Our task is to locate the biaxial strain in the (001) plane that brings the in-plane stress of Si2Ge4SnPb (I-4) to -0.952 GPa, within 0.200 GPa, by means of PET-OMat-S calculations in UPET. Runs may be carried out at -2, -1, +1 and +2 %, and at no other settings.

We begin at +2 %, which yields 1.702 GPa. Because more stretching needs more tensile stress, a result that is too high tells us on which side of the current setting to look. The next run uses +1 % and yields 0.875 GPa. A linear estimate from the last two results places the target near -1.2 %. We therefore run at -1 %, the nearest setting available, and obtain -0.900 GPa. This value is close enough to -0.952 GPa, and the search is complete after three runs.